The task is to find the strain along [0001] under uniaxial stress at which the band gap of GaIn3Se4 (P3m1) reaches 0.30 eV, within 0.01 eV. This is determined by calculations with PBE+D3 in GPAW. The crystal structures had been relaxed with PBE+D3(BJ) before these calculations. Permitted settings for the runs: -1, -0.5, 0, +0.5 and +1 %.

A first calculation at +0.5 % yields 0.37 eV. The value lies above the target. To fix the direction, a further run at +1 % is made. It gives 0.41 eV. A linear estimate from the last two points puts the target near -0.38 %. The run at -0.5 %, the closest available setting, gives 0.30 eV. The deviation from the target is within the tolerance, which ends the search.